**Setting biaxial strain in the (001) plane to reach a chosen density in AlInPt (half-Heusler)**

At which biaxial strain in the (001) plane does the density of AlInPt (half-Heusler) reach 9.62 g/cm³, within 0.01 g/cm³? This is determined here through LDA calculations in SIESTA. Calculations are available only at the following settings: 0, +1.2, +2.4 and +3.6 %.

A first calculation is made at 0 %, with the result 9.70 g/cm³. At this stage the result is too high. It is known that stretching a crystal usually lowers its density. The search therefore moves to +2.4 %, where the value is 9.53 g/cm³. A straight line through the last two runs reaches the target at about +1.1 %. The nearest available setting, +1.2 %, gives 9.62 g/cm³. The target is thereby reached within the tolerance, which ends the search after a total of three runs.